Exercise: which of 10 crystals of space group P-6m2 has an elastic constant C13 of 134 GPa, within 4 GPa? The elastic constant C13 is calculated one candidate at a time with PBEsol in the unnamed plane-wave code. From earlier calculations, the candidates have the following volume per atom:

| candidate | volume per atom (Å³) |
|---|---|
| LaScIn2O6 | 14.6 |
| VTl2CS | 19.4 |
| Ba2Ag2BiP | 28.7 |
| RuMoGe | 14.3 |
| LaLuO3 | 19.6 |
| Nb4SeS3 | 15.7 |
| TiAl2Cu | 14.7 |
| Zr2Ta2VN5 | 10.7 |
| ZrHf3N4 | 11.5 |
| VWN2 | 9.3 |

The choice is guided by a trend seen in earlier results for crystals of space group P-6m2: a larger volume per atom mostly comes with a lower elastic constant C13. The first run concerns VWN2 and gives 189 GPa. The result exceeds the target. We therefore choose Nb4SeS3, whose volume per atom is larger (15.7 Å³), and obtain 129 GPa. From the last two results, a linear estimate gives a volume per atom of roughly 15.2 Å³. Among the candidates left, TiAl2Cu is nearest with 14.7 Å³. The result is 76 GPa. Contrary to the expected trend, TiAl2Cu lies further from the target. The volume per atom alone does not decide the outcome, and we proceed. Since the value fell short of the target, the next candidate was chosen with a smaller volume per atom. The calculation for ZrHf3N4 (11.5 Å³) yielded 135 GPa. The search therefore ends with this crystal.